r2SCAN calculations with GPAW 26.7.0 locate the pressure giving SnPbTeS (R3m) a band gap of 0.277 eV (tolerance 0.007 eV). Geometries come from an earlier relaxation with PBE. Calculations are available only at 0, 0.5, 1 and 2 GPa.

At 0.5 GPa, the result is 0.334 eV. A second point is needed, as the value is too high and its trend unknown. At 1 GPa, it is 0.299 eV. The direction is right, the step too small. At 2 GPa, further on, the result is 0.276 eV. The result lies within tolerance, so the search stops after three runs. Interpolated, the setting for exactly 0.277 eV is about 1.957 GPa.